At which share of S replaced by Se the volume per atom of CdZnS2 (P-4m2) reaches 23.0 Å³, within 0.2 Å³, is determined below by a series of PBEsol calculations in VASP 6.6.1. The available runs are restricted to the settings 0, 25, 50, 75 and 100 %.

The initial run is made at 100 % and gives 25.2 Å³. Because the initial run was made at the extreme setting and its value was too high, the search could continue in one direction only. At 50 % the value is 23.5 Å³. The last two results, joined by a straight line, reach the target at roughly 35 %. At 25 %, the nearest available setting, the result is 22.7 Å³. No setting meets the tolerance. The target of 23.0 Å³ lies between the results for the neighbouring settings 25 % and 50 %, but neither is close enough. The nearer of the two is 25 %, with 22.7 Å³. Linear interpolation between the two results reaches the target at about 34 %.